### Finding the pressure that gives Co2Cu4PdPt (P4mm) a set maximum atomic spin moment

Using GPAW with WC, we change the pressure for Co2Cu4PdPt (P4mm) until its maximum atomic spin moment lies within 0.005 μB of 1.667 μB. The calculations use structures relaxed previously with PBE. No setting other than 0, 5, 10 and 15 GPa can be run.

Starting point: 10 GPa, giving 1.695 μB. The value exceeds the target. To find the direction, a second run is made at 15 GPa. It gives 1.664 μB. That meets the target 1.667 μB within the tolerance. Search complete after two runs. Exactly 1.667 μB would require about 14.52 GPa, by interpolation between the runs.